Using GPAW and PBEsol, we search for the thickness of a film with (101) faces at which VSb2 (I4/mcm) reaches a surface energy of 0.97 J/m² within 0.01 J/m². Calculations are available only at the following settings: 4.2, 6.3, 8.4 and 10.5 Å.

The first run, at 8.4 Å, gives 0.90 J/m². Because the result is too low and one run gives no direction, we add a run at 6.3 Å, which yields 0.92 J/m².

The last step helped but did not go far enough. At 4.2 Å the result is 0.97 J/m². That value lies close enough to the target of 0.97 J/m², and the search stops after three runs.